Using GPAW at the PBEsol level, we looked for a crystal among 11 crystals of three elements whose minimum direct gap is 2.16 eV, within 0.07 eV, one calculation at a time. The volume per atom of each candidate is already known from earlier calculations:

| candidate | structure | volume per atom (Å³) |
|---|---|---|
| AlBi3O6 | R3 | 14.04 |
| Na3SiH7 | P4/mbm | 10.16 |
| ZnCd3S4 | Cm | 23.17 |
| ZnSiO3 | Imm2 | 8.81 |
| Al5AsP4 | Imm2 | 20.99 |
| NbInO4 | Cmmm | 12.26 |
| SiPbC2 | R3m | 13.96 |
| BaGa2As2 | P2_1/c | 25.33 |
| Cs3CuO | P6_3/mmc | 37.05 |
| HfSnO4 | P-42_1m | 12.37 |
| SrZn2As2 | P-3m1 | 21.85 |

Going by earlier results for crystals of three elements, candidates with a larger volume per atom should mostly have a smaller minimum direct gap, so the choice is made on that basis.

The search starts with NbInO4, giving 2.06 eV. Since the value falls short, we chose Na3SiH7, with a smaller volume per atom of 10.16 Å³, and obtained 2.20 eV. This crystal matches the target of 2.16 eV, and the search stops.